Suppose we need a crystal with a transverse speed of sound of 2.7 km/s, within 0.1 km/s, from a set of 14 crystals of space group C2/m that contain oxygen. Calculations with MACE-MPA-0 in MACE 0.3.16 are done for one candidate after another. The following table gives the known mean atomic mass for every candidate.

| candidate | mean atomic mass (u) |
|---|---|
| HfGeO4 | 53 |
| Zn6GeO7 | 41 |
| Cs2CuAuO2 | 93 |
| YScSi2O7 | 27 |
| MgNb2O6 | 34 |
| Mg4ZrHfO8 | 35 |
| Bi4TeSeO4 | 111 |
| Ba4TaGaO8 | 66 |
| Ba2TiRuO6 | 52 |
| MgAs2O6 | 30 |
| TiRu3O8 | 40 |
| ZrGeO4 | 38 |
| Ca3PbO4 | 49 |
| Hf3NbO8 | 63 |

Earlier results help here. Among crystals of space group C2/m that contain oxygen, those whose mean atomic mass is higher mostly have a transverse speed of sound that is lower, and this guides the choice.

1. Starting with Zn6GeO7, we obtain 2.9 km/s.
2. This is too high, so we turn to a crystal with a higher mean atomic mass: Ca3PbO4, with 49 u. It gives 3.3 km/s.
3. With Ca3PbO4 the result moved away from the target, so the mean atomic mass does not account for everything. Being above the target, this points to a higher mean atomic mass, so we try Ba4TaGaO8 at 66 u. It yields 2.7 km/s.

This is the crystal we wanted, and the search ended after three runs.